The search described below seeks the pressure at which ScAl3N4 (Pm-3m) has an electronic permittivity of 6.53, within 0.01, with every run done with PBE in VASP 6.6.1. Runs are available at 0, 4, 8 and 12 GPa and at no other settings, which means the setting in question can only be one of these.

The first run, at 4 GPa, gives 6.57. This is too high, and since one run alone does not show which way to go, a second run is made at 12 GPa, giving 6.49. A linear estimate from the last two results places the target near 8.0 GPa. The closest setting available is 8 GPa, where the value is 6.53. This satisfies the tolerance, and the search is complete.

The following table gathers these runs, ordered as they were performed.

| pressure (GPa) | electronic relative permittivity |
|---|---|
| 4 | 6.57 |
| 12 | 6.49 |
| 8 | 6.53 |